We want the share of Al replaced by In at which the band gap of AlBN2 (P3m1) reaches 3.29 eV, within 0.20 eV. HSE06@PBE calculations in GPAW answer this. Before these calculations we relax all structures with PBEsol. Our data set gives results at 0, 33.3, 66.7 and 100 % only.

We start at 0 %. The result is 5.54 eV.

The first run used a setting at one end of the range and gave a value that is too high. Only settings on one side remain. The next run therefore uses 66.7 %, which gives 3.19 eV.

This meets the target of 3.29 eV. The search ends.

We interpolate between the runs. Exactly 3.29 eV comes at about 63.9 %.